For Ge3Sn3N8 (P-6), we want the biaxial strain in the (0001) plane that gives a minimum direct gap of 1.079 eV within 0.009 eV. Calculations with PBE+D3(BJ) in CP2K settle this. The structures used here come from an earlier relaxation with PBEsol. Runs are possible only at the following settings: -3, -2, -1 and 0 %.

Our first run is at 0 %. It yields 0.936 eV. Starting from an extreme setting gave a value that is too low. That leaves settings on one side only, and the next run, with −1 %, gives 1.020 eV.

A linear estimate from the last two runs puts the target near −1.7 %. We run at −2 %, the closest setting available, and get 1.076 eV. The result lies within the tolerance, and the search is done after three runs.